The pressure that brings TiWO4 (Cmmm) to the wanted lattice parameter b

At what pressure does TiWO4 (Cmmm) reach a lattice parameter b of 6.824 Å, to within 0.003 Å? I run PBEsol calculations in CP2K to answer that. Keep in mind that the setup allows 0, 2.5, 5 and 7.5 GPa and nothing else.

The first run, at 0 GPa, gives 6.850 Å. So far the value comes out too high. I choose 5 GPa next because pressure usually shortens the lattice parameters, and it gives 6.802 Å. Going by a straight line through the last two points, the target lies at about 2.7 GPa. So I take 2.5 GPa, the nearest setting, which gives 6.825 Å. This lies within the tolerance, so I stop the search.

For reference, this table collects every run from the text above, in the order in which I ran them.

| pressure (GPa) | b (Å) |
|---|---|
| 0 | 6.850 |
| 5 | 6.802 |
| 2.5 | 6.825 |